The task is to find the share of Ag replaced by Pt at which the density of TaAg4 (I4/m) reaches 20.28 g/cm³, within 0.40 g/cm³. We answer it with r2SCAN calculations in the unnamed code. Here the available settings are 0, 25, 50, 75 and 100 %, and results exist for no others.

A first calculation at 0 % yields 11.89 g/cm³. We started at one end of the available settings, and the value there is too low. Only the settings on the opposite side can help, so the next run uses 25 % and yields 13.89 g/cm³.

The direction was right, but the step was too small. Going on to 50 % yields 16.11 g/cm³. Taking the last two runs as points on a straight line puts the target at roughly 97 %. Running at 100 %, as near to that as the settings allow, gives 20.49 g/cm³. This meets the target of 20.28 g/cm³ within the tolerance, which ends the search.